Picking one of the crystals of space group R3 by its formation energy

The search covers 14 crystals of space group R3, looking for a formation energy of -0.9217 eV/atom within 0.1000 eV/atom. I calculated the formation energy for one candidate at a time, with r2SCAN in the unnamed plane-wave code.

From earlier calculations, the mean nearest-neighbour distance of each candidate is already known:

```
candidate	mean nearest-neighbour distance (Å)
Cd2GeSnO6	1.98
LiNb2HO6	1.74
Ti3CuAgP6TeO24	1.63
Mg2GeSnO6	1.95
Sc5Ga3O12	1.98
LiTa2HO6	1.76
LiTa2AgS6	2.36
Ga7As6P	2.42
Nb3V3CoRh	2.50
Al4CoPt3	2.49
La2ScAlO6	2.05
Lu2MgHfO6	2.08
CrW3Mo2N6	2.12
Mg2SiGeO6	1.85
```

The choice is guided by earlier results for crystals of space group R3: in those, a larger mean nearest-neighbour distance mostly came with a higher formation energy. The search begins with Nb3V3CoRh. Its formation energy is -0.1613 eV/atom. The result is above the target. I therefore moved to a crystal with a smaller mean nearest-neighbour distance, namely LiTa2AgS6 (2.36 Å), which gives -0.9343 eV/atom. This crystal is the answer, since its result is within the tolerance of the target.